For SrSnS3 (Amm2), the question is which pressure brings the lattice parameter b to 7.4827 Å within 0.0080 Å. Calculations with PET-OMat-S in UPET 0.3.1 were used to find out. It should be said that runs could only be carried out at 0, 1.5, 3 and 4.5 GPa, and no intermediate settings were considered.

Starting at 0 GPa gives a value of 7.5439 Å. It is known that pressure usually shortens the lattice parameters. As the result up to this point was too high, this pointed towards 1.5 GPa, which gave 7.4794 Å. As this falls within the tolerance, no further runs were needed.